Target: a strain normal to the plane of 0.299 % ± 0.060 % for GaIn2Sb3 (Cc). The setting varied is biaxial strain in the (010) plane, and each run is an r2SCAN calculation in VASP 6.6.1. The available settings are limited to -1, -0.5, +0.5 and +1 %.

At −1 %, the starting point, the result is 0.650 %. The current value is too high, and a crystal that is stretched in a plane usually gets thinner across it. The search therefore continued with +0.5 %, which produced −0.312 %. Drawing a straight line through the last two results puts the target near −0.45 %. At −0.5 %, the nearest setting available, the value is 0.334 %. As this is close enough to the target of 0.299 %, no further runs were needed.